Which of 12 crystals that contain nickel has a maximum atomic spin moment of 0.9 μB, within 0.1 μB? Candidates are calculated one at a time, using vdW-DF-cx in SIESTA 5.4.2. The structures were relaxed beforehand with PBEsol. Each candidate has a density of states near the Fermi level from earlier calculations. These are listed below.

```
candidate	structure	DOS within 0.2 eV of the Fermi level (states/eV per atom)
Fe2NiCu	R-3m	0.9
Mn2GaNi4Pb	R-3m	0.6
NiPd3	C2/c	1.7
FeNiPdPt	P4/mmm	0.9
Mn2FeNi3	Pmmm	1.2
Mn2GaInNi4	R-3m	0.7
MnFeCo2Ni4	Pmm2	1.0
Fe2Ni3PdPt2	Pmm2	0.8
Fe2NiRu2	I4mm	1.3
Fe4Co2NiPt	Cmmm	1.1
MgMn2GaNi4	R-3m	0.7
Co4Ni	Immm	1.1
```

Earlier results cover crystals that contain nickel. In these, the maximum atomic spin moment is mostly smaller where the density of states near the Fermi level is higher. The search uses this as a guide. The opening candidate, Fe2NiCu, yields 2.3 μB. That is too high. The next candidate has a higher density of states near the Fermi level: Fe2NiRu2, at 1.3 states/eV per atom. It gives 2.6 μB. Fe2NiRu2 breaks the rule of thumb. Its result lies further from the target. So the density of states near the Fermi level is not all that counts. With the result too high, the search moved to a higher density of states near the Fermi level: NiPd3 (1.7 states/eV per atom), which gave 0.9 μB. This crystal fits the requirement. No further candidates are needed.